Finding the biaxial strain in the (001) plane that gives ZrO2 (P2_1/c) a target volume per atom

The task is to find the biaxial strain in the (001) plane at which ZrO2 (P2_1/c) has a volume per atom of 11.92 Å³, to within 0.02 Å³. The volume per atom is calculated with PBE in GPAW. Keep in mind that the crystal can be computed at 0, +0.75, +1.5 and +2.25 % only.

The first run, at +2.25 %, gives 12.23 Å³. It is known that stretching a crystal usually gives it more volume. Since the value so far is too high, this points the search toward +0.75 %, and that setting gives 12.02 Å³. The linear estimate from the last two runs is about +0.04 %. The closest setting we can use is 0 %, and there the result is 11.92 Å³. The search is therefore complete after three runs, with the result within the tolerance.